At which uniaxial strain along z does CdSe (wurtzite) have a pressure of −1.5 GPa, within 0.1 GPa? To be answered by PBEsol calculations in the unnamed code. Runs are available only at +0.6, +1.2, +1.8, +2.4 and +3 %.

The first calculation, at +1.2 %, gives −0.6 GPa. The result is too high, and stretching a crystal lowers the pressure in it. That points to +1.8 %, which was run next and gives −0.9 GPa. A line through the last two results gives about +3.00 %. Nearest setting is +3 %, result −1.5 GPa. This is within the tolerance around the target of −1.5 GPa, so the search ends here after three runs.